**Matching a target band gap across crystals of space group R32**

This search asks which of 12 crystals of space group R32 has a band gap of 4.4 eV, within 0.2 eV. We calculate the band gap with LDA in FLEUR, one candidate at a time. The calculations start from structures already relaxed with PBEsol.

The following table gives the known mean atomic mass for all candidates.

\begin{tabular}{lr}
\hline
candidate & mean atomic mass (u) \\
\hline
LaYAl2O6 & 37.8 \\
Al3S2 & 29.0 \\
LaLuAl2O6 & 46.4 \\
LaAl2BiO6 & 49.8 \\
AlGaO3 & 28.9 \\
Zr3Mo3Si2 & 77.2 \\
BaZr3O6 & 50.7 \\
ScAlO3 & 24.0 \\
ScInO3 & 41.6 \\
GaInO3 & 46.5 \\
Ni3S2 & 48.0 \\
Co5Pd & 66.8 \\
\hline
\end{tabular}

For crystals of space group R32, earlier results link a higher mean atomic mass to a smaller band gap in most cases, and the choice of the next candidate follows this trend.

The first candidate is GaInO3, with a band gap of 1.6 eV. That is too low, so the next candidate has a lower mean atomic mass: ScAlO3, at 24.0 u. It gives 4.3 eV. That matches the target of 4.4 eV within the tolerance, and the search ends after two runs.